**Setting the pressure to match a wanted lattice parameter c for H4C9N2O (C2/m)**

The question here is at which pressure the lattice parameter c of H4C9N2O (C2/m) reaches 3.5562 Å, within 0.0090 Å. We answer it with rVV10 calculations in the unnamed plane-wave code. You can choose from 0, 0.5, 1, 1.5 and 2 GPa. Other settings cannot be run.

To begin, we calculate at 0 GPa. The result is 3.7377 Å. The result so far is too high. Since pressure usually shortens the lattice parameters, the next run moves to 1 GPa, which gives 3.6323 Å. Drawing a straight line through the last two points puts the target near 1.72 GPa. We run at 1.5 GPa, the closest setting we can use, and get 3.5895 Å. From the last two runs, a linear estimate lands at about 1.89 GPa. The closest setting we have is 2 GPa. There the value is 3.5572 Å. This meets the target within the tolerance. The search took four runs in total.